The task is to find the thickness of a film with (110) faces that gives CdTe (zinc blende) a mean nearest-neighbour distance of 2.783 Å. The result may differ from the target by 0.001 Å. Each run uses PET-OMAD-S in UPET. Runs can be carried out at 6.9, 11.5, 16.1 and 20.6 Å and at no other settings.

At 6.9 Å, the first run gives 2.771 Å. The first run was made at a setting at one end of the range, and its value was too low, so only settings on one side remain. The next run therefore uses 11.5 Å, which gives 2.775 Å. The last step moved toward the target but fell short. So the next setting is 16.1 Å, further along. The result is 2.783 Å. The result lies within the tolerance. The search took three runs in total.

The following table collects every run described so far. The rows follow the order of the calculations.

```
thickness (Å),mean nearest-neighbour distance (Å)
6.9,2.771
11.5,2.775
16.1,2.783
```